My aim was to find a crystal among 14 point defects in crystals that contain carbon with a defect formation energy of 1.15 eV, allowing a deviation of 0.20 eV. Each candidate was calculated separately with PET-OMat-S in UPET 0.3.1. I started from earlier calculations of the outward shift of the neighbours, which I collected for all candidates in this table:

| candidate | crystal structure | defect | mean outward shift of neighbours (Å) |
|---|---|---|---|
| Hf2Ti3CN4 | R3m | Ti-on-Hf antisite (next to 3 C and 3 N), cell of 40 atoms | -0.04 |
| Sc3GaC | Pm-3m | Ga vacancy, cell of 34 atoms | 0.04 |
| SnC | R3m | Sn vacancy (site 2 of 4), cell of 31 atoms | 0.20 |
| MgAl2C2 | P-3m1 | Al vacancy, cell of 29 atoms | 0.13 |
| Zr3CN | R-3 | C-on-N antisite, cell of 30 atoms | 0.02 |
| Zr4AlGaC2 | P-6m2 | Zr vacancy (site 2 of 2), cell of 31 atoms | 0.15 |
| Si6GeC5 | Cm | C-on-Si antisite (site 3 of 6), cell of 36 atoms | -0.24 |
| Ti4C3 | C2/m | C vacancy (5-fold site), +3% biaxial strain in the (10-10) plane, cell of 27 atoms | 0.02 |
| Hf3TiC4 | C2/m | Hf vacancy (site 2 of 2), cell of 31 atoms | 0.12 |
| TaNbCN | Amm2 | Nb vacancy (site 1 of 3), cell of 23 atoms | 0.00 |
| AlMo4P2C | P-3m1 | Mo vacancy (next to 3 C), cell of 31 atoms | -0.09 |
| ZrHf7CN7 | Cm | N vacancy (site 1 of 7), cell of 31 atoms | 0.04 |
| LaCI | – | C vacancy, sheet, cell of 23 atoms | -0.64 |
| TaMoC2 | P-6m2 | Mo vacancy, cell of 35 atoms | 0.17 |

Earlier results for point defects in crystals that contain carbon show that those with a larger outward shift of the neighbours mostly have a higher defect formation energy. I used this to guide my choice. I began the search with the Mo vacancy in TaMoC2 and obtained 6.41 eV. Since the result was above the target, I moved to a smaller outward shift of the neighbours and tried the C-on-Si antisite in Si6GeC5 (-0.24 Å), which gave 3.14 eV. To bring the result down, I went to the C vacancy in LaCI, which has a smaller outward shift of the neighbours (-0.64 Å). Its result was 1.27 eV. That meets the target of 1.15 eV within the tolerance, so this is the crystal I wanted, found after three runs.